Which of the 11 crystals that contain sodium has a band gap of 2.794 eV, within 0.200 eV? We calculate the band gap of one candidate after another with SCAN in GPAW. All structures had been relaxed with PBEsol before the properties were calculated with a different method.

What we know beforehand is the mean atomic mass of every candidate, listed here:

\begin{tabular}{lr}
\hline
candidate & mean atomic mass (u) \\
\hline
NaLi2Ga2 (I4/mmm) & 35 \\
NaAgH2F4 (C2/m) & 26 \\
NaCNO (R3m) & 16 \\
NaAsF6 (R-3) & 26 \\
NaLaCd4P4 (P2/m) & 74 \\
Na2HF (P4/mmm) & 16 \\
Rb4KNaAu2O2 (P4/mmm) & 83 \\
NaLiCdSiO4 (Pmm2) & 29 \\
Rb2NaAuO (P4/mmm) & 81 \\
NaLaZn2Cd2P4 (Pm) & 64 \\
Na2ScInO4 (P-3m1) & 34 \\
\hline
\end{tabular}

Since earlier results for crystals that contain sodium show that a higher mean atomic mass mostly comes with a smaller band gap, we choose the next candidate with this in mind.

The search starts with NaLiCdSiO4, for which the result is 0.781 eV.

Since the result is below the target, we turn to a crystal with a lower mean atomic mass, namely NaCNO (16 u). It gives 4.874 eV.

The value is too high. A higher mean atomic mass should help, so we take NaAgH2F4, whose mean atomic mass is 26 u, and obtain 2.796 eV.

The search is thus finished after three runs, since this crystal is the one we set out to find.